# A target density among crystals of space group Fd-3m

We search 13 crystals of space group Fd-3m for a density of 8.748 g/cm³, with a tolerance of 0.400 g/cm³. Candidates are calculated one by one using PBE in the unnamed code. Each candidate's mean atomic mass is already available. The table lists it.

```
candidate,mean atomic mass (u)
CrRe,119
InSe,97
Co,59
PtGe,134
PbO2,80
Ge,73
MgF2,21
BeS,21
Si3P4,30
PtAs,135
KIr,116
Au,197
CuRu,82
```

Earlier results for crystals of space group Fd-3m show that those with a higher mean atomic mass mostly have a higher density. This guides the choice of the next candidate.

First we calculate Ge: the density is 5.959 g/cm³.

Since the value is below the target, the next choice is InSe, whose mean atomic mass is higher at 97 u. The result is 6.459 g/cm³.

The value is too low. KIr, with a higher mean atomic mass of 116 u, comes next and gives 8.766 g/cm³.

This crystal meets the target of 8.748 g/cm³, and the search stops here.